Calculations with PBE in VASP tell us at which biaxial strain in the (10-10) plane the density of MgCdSeS (P3m1) equals 3.86 g/cm³ within 0.01 g/cm³. The available runs use -2.4, -1.2, 0, +1.2 and +2.4 %, and nothing lies in between.

We start at +2.4 % and obtain 3.81 g/cm³.

At this point the value is too low. The next run uses +1.2 %, because stretching a crystal usually lowers its density, and it gives 3.86 g/cm³.

The result falls within the tolerance, which completes the search.